Which of 15 crystals that contain sulfur has an effective hole mass of 0.93 mₑ, within 0.04 mₑ? This was determined by calculating the effective hole mass of one candidate at a time in SIESTA with PBEsol. The crystal structures had been relaxed beforehand with r2SCAN, a different method from the one used here.

Earlier calculations provide band gap for all candidates, as summarised below.

```
candidate,structure,band gap (eV)
MgCd2Hg3S6,P3m1,0.391
MgCd5S6,P31m,1.542
Cd2Ag4GeSnS8,Pm,0.543
Pb2SeS,P3m1,1.211
MgPbSeS,P-6m2,0.775
Cs4Au6S5,P31m,2.320
ZnCd4Se2S3,R3m,0.625
Li4Nb4SO7,Cm,1.345
ZnCd2S3,Imm2,1.358
Mg4Ga2Ag2Se7S,Pm,1.628
Mg5Te4S,I-4m2,2.241
Mg2GaAgSe2S2,Pmn2_1,1.898
ZrHf2SnS8,I-42m,0.889
In2HgS4,I-4,1.260
Mg4Ga2Ag2Se3S5,P1,1.887
```

Earlier results for crystals that contain sulfur indicate that those with a larger band gap mostly have a larger effective hole mass, and the choice was guided by this.

1. The search begins with Li4Nb4SO7. Its effective hole mass comes out as 0.70 mₑ.
2. Too low a value is obtained, so the search moves to a larger band gap. Mg4Ga2Ag2Se7S, at 1.628 eV, gives 0.52 mₑ.
3. For Mg4Ga2Ag2Se7S, the result went the wrong way despite its band gap. Other factors besides band gap clearly play a part, so further candidates are calculated. As the result is below the target, Mg2GaAgSe2S2 was chosen next for its larger band gap (1.898 eV). This gives 0.92 mₑ.

With the target of 0.93 mₑ matched within tolerance, the search ends at this crystal after three runs.